## Setting the work function of Nb3CN2 (P-6m2) by thickness of a film with (11-20) faces

Target: a work function of 4.053 eV for Nb3CN2 (P-6m2), to within 0.007 eV, by varying the thickness of a film with (11-20) faces. Calculations were done with PBE in CP2K. The settings open to us are limited to 4.5, 6, 7.5 and 9 Å.

The run at 7.5 Å comes out at 4.078 eV.
That is too high, and one run does not show which way to go, so we tried 6 Å next, which gives 4.054 eV.
That meets the tolerance, and the search finishes after two runs.